The goal is a crystal with a volume per atom of 38.46 Å³, within 1.00 Å³, from among 12 crystals that contain yttrium. Each candidate is computed separately using PET-OMat-S+D3(BJ) in UPET.

The candidates and their known mean atomic masses are listed here.

```
candidate  structure  mean atomic mass (u)
Y6ScGaN8        C2/m                    48
Y2GaN3            R3                    48
Y2InN3         P-3m1                    56
YN         rock salt                    51
Y4Sb2Te3       P-43m                   109
YAlN2       I4_1/amd                    36
YAl5N6          P3m1                    26
YTaCl8            P2                    55
YGa2InN4        Pmm2                    50
YScN2       I4_1/amd                    40
YI3            P-31m                   117
Y2AlGaN4          Cm                    41
```

In earlier results for crystals that contain yttrium, the mean atomic mass and the volume per atom mostly rise together: a higher mean atomic mass comes with a larger volume per atom. The search uses this.

YScN2 is calculated first and gives a volume per atom of 12.85 Å³.

Since the value is too low, the search moves to a higher mean atomic mass. Y4Sb2Te3, with 109 u, gives 39.05 Å³.

The result matches the target of 38.46 Å³ within the tolerance. This crystal is the one looked for.